# Picking, from crystals of space group Pm-3m that contain sulfur, a crystal with a chosen elastic constant C44

Problem: which of 9 crystals of space group Pm-3m that contain sulfur has an elastic constant C44 of 25.0 GPa, within 0.6 GPa? The elastic constant C44 is calculated for one candidate at a time with PBEsol in VASP 6.6.1. The formation energy of each candidate is known from earlier calculations and is listed in the table below.

| candidate | formation energy (eV/atom) |
|---|---|
| Ba3GeS4 | −1.4922 |
| Mg3ZnS4 | −1.2455 |
| Ba3PbS4 | −1.6928 |
| CaSn3Se3S | −0.8454 |
| ZnSn3S4 | −0.3938 |
| MgSn3S4 | −0.6416 |
| Ca3ZnS4 | −1.7016 |
| CdSn3S4 | −0.4590 |
| CaSn3S4 | −0.8995 |

For crystals of space group Pm-3m that contain sulfur, a higher formation energy mostly goes with a lower elastic constant C44, as earlier results show. We use this to choose.

A first calculation on ZnSn3S4 returns 16.1 GPa.

Too low, then. Next is CaSn3Se3S, whose formation energy of −0.8454 eV/atom is lower, and it yields 16.9 GPa.

As the value falls short of the target, the next candidate should have a lower formation energy. This is Mg3ZnS4, at −1.2455 eV/atom, which gives 53.9 GPa.

The last two results, joined by a straight line, point to a formation energy of about −0.9330 eV/atom. Nearest among those left is CaSn3S4 (−0.8995 eV/atom), which yields 18.9 GPa.

After four runs, the search stops. Given the results and the guiding rule, the wanted crystal should have a formation energy between −1.2455 eV/atom and −0.8995 eV/atom, yet no candidate still untried lies in that range. Of all the crystals computed, CaSn3S4 came closest, with 18.9 GPa.